At which biaxial strain in the (001) plane does the density of Ba4BiSb (I4mm) reach 5.60 g/cm³, to within 0.01 g/cm³? Calculations with r2SCAN in GPAW answer the question. The available runs cover -3, -2, -1 and 0 % and nothing in between.

At 0 %, the first calculation yields 5.43 g/cm³.

So far the result is too low, and stretching a crystal usually lowers its density. That points the search toward -2 %, where the value becomes 5.60 g/cm³. The value meets the target of 5.60 g/cm³ within the tolerance. The search is complete after two runs.